**Tuning the density of InCo3PbS2 (R-3m) through the biaxial strain in the (0001) plane**

The aim here is to find the biaxial strain in the (0001) plane at which InCo3PbS2 (R-3m) has a density of 9.03 g/cm³, to within 0.04 g/cm³, using PBEsol in VASP. We can run calculations at -4.5, -3, -1.5 and 0 %, and at no other settings.

The first run, at 0 %, gives 8.57 g/cm³. So far the value is too low. Since stretching a crystal usually lowers its density, the next run moves to the side that this points to, with -3 %, and gives 8.95 g/cm³.

The last step went the right way but not far enough, so we continue to -4.5 %. It gives 9.14 g/cm³. This search finds no suitable setting. The closest result is 8.95 g/cm³, from -3 %, and it belongs to the neighbouring pair -4.5 % and -3 %, whose results lie on either side of the target of 9.03 g/cm³ without either being within the tolerance. A straight line between them reaches the target at roughly -3.6 %.

The following table brings together each of the runs described above, kept in their original order.

```
strain (%)	density (g/cm³)
0	8.57
-3	8.95
-4.5	9.14
```